### Finding the biaxial strain in the (0001) plane at which AlIn2Sb2As (P3m1) has the desired in-plane stress

At what biaxial strain in the (0001) plane does the in-plane stress of AlIn2Sb2As (P3m1) reach −1.61 GPa, within 0.20 GPa? This is determined by calculations with PBEsol in VASP 6.6.1. The runs are restricted to the settings -1.6, -0.8, +0.8 and +1.6 %. Intermediate values cannot be computed.

The initial run at +0.8 % gives a value of 0.75 GPa. As more stretching needs more tensile stress, and the present result is too high, the setting −0.8 % lies on the appropriate side. Its run gives −0.80 GPa. From a straight line through the last two points, about −1.64 % is expected to meet the target. The nearest setting is −1.6 %, and it gives −1.63 GPa. The target is −1.61 GPa, and this result falls within the tolerance. The search ends after three runs.

For reference, the runs are collected in the following table in the order carried out.

```
strain (%)	in-plane stress (GPa)
0.8	0.75
-0.8	-0.80
-1.6	-1.63
```